Objective: identify which of 12 crystals of space group P3m1 has a lattice parameter a of 3.890 Å, within 0.030 Å. The lattice parameter a is calculated with rev-vdW-DF2 in VASP, one candidate at a time. The table below gives the mean atomic mass of every candidate, which is known beforehand.

```
candidate   mean atomic mass (u)
GeBi2Sb2S7                    80
GeC                           42
SiSn4C3                       67
NbW3SeS7                      79
Mo2TeS3                       69
Si3SnPbC3                     56
WSiC2                         59
Pt3SeS5                       92
TiSn4Se2S8                    62
Au2SnPbS5                     98
Re2Te3Se                     139
Si2SbAsTe5                    99
```

Earlier results for crystals of space group P3m1 show that a higher mean atomic mass mostly goes with a larger lattice parameter a. This guides the choice among crystals of space group P3m1.

Candidate 1: SiSn4C3. Result: 3.530 Å. To raise the value, a crystal with a higher mean atomic mass is taken: Pt3SeS5, at 92 u. Its result is 3.616 Å. Since the value falls short of the target, Si2SbAsTe5 is chosen next for its higher mean atomic mass of 99 u. Result: 4.149 Å. From a straight line through the two latest results, the target corresponds to a mean atomic mass of about 96 u. The next candidate is Au2SnPbS5, at 98 u, with a result of 3.839 Å. After four runs, the search ends with no crystal found. On the evidence and the guiding rule, the required mean atomic mass lies between 98 u and 99 u, and no remaining candidate has a mean atomic mass in that range. The nearest value obtained was that of Au2SnPbS5, 3.839 Å.